**Picking from crystals that contain cobalt by maximum zone-centre phonon frequency without LO shift**

The question now is which of 13 crystals that contain cobalt has a maximum zone-centre phonon frequency without LO shift of 658.22 cm⁻¹, to within 20.00 cm⁻¹. I calculate the maximum zone-centre phonon frequency without LO shift with PET-OMat-S in UPET, one candidate at a time.

Each candidate comes with a known mean atomic mass, given in this table.

```
candidate          mean atomic mass (u)
CoPtB2 (P2_1/m)                   68.91
FeCo2Ni (I4/mmm)                  58.10
Fe4Co3Pt (Im-3m)                  74.41
CaMnCo10 (P6/mmm)                 57.03
CeYCo6B4 (P6/mmm)                 52.16
Fe2Co3Au3 (Pmmm)                 109.92
TaCoRhRu (Pmmm)                  110.97
Co2NiPtGe8 (C2/m)                 79.39
Co4PdPt (R-3m)                    89.54
Fe7Co6Ni (P2/m)                   57.37
CoCu4Ag3 (Pmm2)                   79.59
CoNiMo6 (Pm-3)                    86.67
CoCu3 (Cmme)                      62.39
```

I rely on a pattern seen earlier for crystals that contain cobalt: those with a higher mean atomic mass mostly show a lower maximum zone-centre phonon frequency without LO shift. To begin, I calculate CoNiMo6 and obtain a maximum zone-centre phonon frequency without LO shift of 285.57 cm⁻¹. The result is too low. The next candidate should have a lower mean atomic mass, so I take CaMnCo10, with 57.03 u, and obtain 341.54 cm⁻¹. Since the value lies below the target, I choose a crystal with a lower mean atomic mass. This is CeYCo6B4 (52.16 u), which gives 666.07 cm⁻¹. The result for CeYCo6B4 is 666.07 cm⁻¹, which meets the target of 658.22 cm⁻¹ after three runs.